On the transverse speed of sound of crystals of space group Cm and the search for a target value

A crystal with a transverse speed of sound of 3.25 km/s within 0.05 km/s is sought among 15 crystals of space group Cm. The calculations, performed one candidate at a time, employ GFN1-xTB in tblite. The volume per atom of each candidate, known from earlier calculations, is listed below.

| candidate | volume per atom (Å³) |
|---|---|
| Si5Ge2Sn2C | 21.209 |
| Ge7Sn | 25.175 |
| AlGa4As3P2 | 22.935 |
| Al5As4P | 21.577 |
| Si2Ge3Sn | 24.479 |
| AlB4AsN4 | 12.445 |
| Si7Ge4Sn3 | 24.485 |
| Al4GaAs5 | 22.100 |
| Si3GeSn4 | 27.423 |
| Be6Te5Se | 20.705 |
| Al3Ga4As7 | 22.978 |
| Al4Ga3InAs2P6 | 22.356 |
| GaInP2 | 24.044 |
| GaB3P2N2 | 10.724 |
| In3AsP2 | 27.026 |

For crystals of space group Cm, prior data suggest that the volume per atom and the transverse speed of sound move in opposite directions: a larger volume per atom mostly coincides with a lower transverse speed of sound. This relation is used to guide the search.

The search starts with GaB3P2N2, which gives 4.63 km/s. The value lies above the target. The next candidate, Si5Ge2Sn2C, has a larger volume per atom of 21.209 Å³ and gives 2.93 km/s. Drawing a straight line through the last two points, the target corresponds to a volume per atom near 19.235 Å³. Of those left, Be6Te5Se is closest at 20.705 Å³, and its result is 3.40 km/s. We report a negative outcome for this search. The available results, together with the rule used to guide it, place the volume per atom of the wanted crystal between 20.705 Å³ and 21.209 Å³. No candidate that remains untested falls in this window. Among the crystals evaluated, Be6Te5Se came closest, with 3.40 km/s.